The target was a density of 6.53 g/cm³, within 0.20 g/cm³, among 9 crystals of space group C2. Each candidate was calculated separately with r2SCAN in VASP 6.6.1.

The table below gave the known mean atomic mass of each candidate.

| candidate | mean atomic mass (u) |
|---|---|
| Zr3HfSe7S | 86 |
| TiNbSi3Ge | 50 |
| ZnGe3O7 | 36 |
| HfTi3Si4Ge4 | 60 |
| ScInSi2O7 | 30 |
| Cs2AlGaS4 | 61 |
| Hf5TiMo2N4 | 99 |
| TaNb3N4 | 64 |
| Sc6TaNbO14 | 35 |

The choice of candidates followed earlier results for crystals of space group C2, in which a higher mean atomic mass mostly came with a higher density.

Calculation began with ZnGe3O7, whose density came out at 5.37 g/cm³.

The result fell short of the target, and TiNbSi3Ge, whose mean atomic mass was 50 u, was chosen for its higher mean atomic mass. It gave 5.60 g/cm³.

The value lay below the target. HfTi3Si4Ge4, with a higher mean atomic mass of 60 u, was calculated next and gave 6.51 g/cm³.

With this result, the crystal that had been sought was found after three runs.